**Tuning the volume per atom of K2TiCl6 (Fm-3m) by strain along [110] under uniaxial stress**

K2TiCl6 (Fm-3m): which strain along [110] under uniaxial stress gives a volume per atom of 25.667 Å³, to within 0.020 Å³? Calculations with PBEsol in VASP should answer this. Possible settings for the runs: -1.6, -0.8, 0, +0.8 and +1.6 % only.

Began at 0 % and got 25.478 Å³.

As the value is too low and stretching a crystal usually gives it more volume, the search moves to +1.6 %. This gives 25.663 Å³. This is close enough to 25.667 Å³, so the search ends here, after two runs.